**Setting the strain normal to the plane of Si3N4 (I-43d) through the biaxial strain in the (001) plane**

Calculations with PBEsol in VASP are used to find at which biaxial strain in the (001) plane the strain normal to the plane of Si3N4 (I-43d) comes to -1.0 %, within 0.2 %. Only the settings -2, -1, +1 and +2 % can be used.

We start at -2 %. The result is 2.2 %. The current result is too high. It is known that a crystal that is stretched in a plane usually gets thinner across it. This points to +1 %, which gives -1.1 %. At +1 %, the result of -1.1 % lies within tolerance of the target. The search ends here. The exact target of -1.0 % lies at about +0.91 %, by interpolation between runs.